**Solution: picking one of the arsenic-doped crystals with a set maximum gap near the Fermi level**

The task is to find, among 9 arsenic-doped crystals, one with a maximum gap near the Fermi level of 0.353 eV within 0.060 eV. Each candidate is calculated in turn with LDA in the unnamed plane-wave code. From earlier calculations, the candidates have the changes in volume per atom shown in the table.

| candidate | crystal structure | defect | change in volume (%) |
|---|---|---|---|
| TaAu3Te2S2 | Cmm2 | As-doped, −0.8% biaxial strain in the (010) plane, cell of 32 atoms | 0.01 |
| SiC | P6_3mc | As-doped, cell of 32 atoms | 0.87 |
| ZrGeO4 | F222 | As-doped, +1.5% biaxial strain in the (110) plane, cell of 30 atoms | 5.25 |
| Cs2RbTaO8 | I-42m | As-doped, cell of 24 atoms | 5.86 |
| ZnCdSe2 | P3m1 | As-doped, cell of 36 atoms | -0.35 |
| Be2Cd2HgTe5 | R3m | As-doped, cell of 30 atoms | -2.02 |
| Y2O3 | R-3c | As-doped, cell of 30 atoms | 6.40 |
| Si7Ge3 | Cm | As-doped, cell of 30 atoms | 0.08 |
| AlGaCu2Se4 | I-4 | As-doped, cell of 32 atoms | 0.00 |

Among arsenic-doped crystals, a larger change in volume per atom has mostly gone with a larger maximum gap near the Fermi level in earlier results, so the search uses this as a guide.

The search begins with As-doped SiC, which gives 2.032 eV. Above the target: a smaller change in volume per atom is needed, and As-doped Be2Cd2HgTe5, at -2.02 %, gives 0.377 eV. That matches the target of 0.353 eV, and the search stops after two runs.